# On the strain along [110] under uniaxial stress needed for a given uniaxial stress in EuMnCoAs2 (I-4m2)

For EuMnCoAs2 (I-4m2), the aim is a uniaxial stress of -3.83 GPa, within 0.40 GPa, and the strain along [110] under uniaxial stress needed for it is sought through calculations with PBEsol in the unnamed plane-wave code. Runs could be performed at -2.4, -1.2, +1.2 and +2.4 % and at no other settings.

To begin with, a run at -1.2 % gives -2.12 GPa. The value so far was too high. Since more stretching needs more tensile stress, the next run moved to -2.4 %, which gave -4.09 GPa. Since this is within the tolerance of the target value, the search was complete after two runs. Between the runs, interpolation gives about -2.24 % as the point where -3.83 GPa is reached exactly.